Finding a target formation energy among crystals that contain vanadium

Calculations with PBE in SIESTA 5.4.2 are used to identify which of 13 crystals that contain vanadium reaches a formation energy of −1.2768 eV/atom, within 0.1000 eV/atom, by taking the candidates one at a time.

The mean atomic mass is already known for every candidate, and the table below lists it.

```
candidate        mean atomic mass (u)
ZrVSi2 (Pmc2_1)                    50
TaV3O8 (Cmmm)                      38
TaNbV2O8 (Pmmm)                    42
TaVN2 (P-6)                        65
NbVW2 (P2/m)                      128
VRuO4 (Cmmm)                       36
NbV2O6 (P-3m1)                     32
VNi4Mo (C2/m)                      64
VFeO4 (Cmmm)                       28
Ta2V3CN4 (P3m1)                    58
NbVP2 (Imm2)                       51
Ti3VO6 (R3)                        29
VAl3 (I4/mmm)                      33
```

Earlier results for crystals that contain vanadium show that those with a higher mean atomic mass mostly have a higher formation energy as well. This trend guides the choice of which candidate to try next. The search begins with TaNbV2O8, which yields −2.5414 eV/atom. The result falls short of the target. We therefore choose TaVN2, with its higher mean atomic mass of 65 u, and the calculation gives −1.2485 eV/atom. With that, the search is over, since this crystal matches the target within the tolerance after two runs.